We set out to find which strain along [110] under uniaxial stress gives GaIn7Sb8 (P-4m2) a transverse strain of 0.26 %, within 0.06 %, by calculating with PET-MAD-S 1.6+D3(BJ) in UPET. Any answer has to come from a short list, since runs are available at -1.6, -0.8, +0.8 and +1.6 % and nowhere in between.

The first run, at +1.6 %, gives -0.60 %.

At this point the value is too low. It is well established that a crystal that is stretched in one direction usually shrinks across it, so +0.8 % is the sensible next step. It gives -0.31 %.

On a straight line through the last two points, the target falls at about -0.77 %. The closest setting we can use is -0.8 %, and it yields 0.25 %.

The result is within the tolerance, so the search finishes after three runs.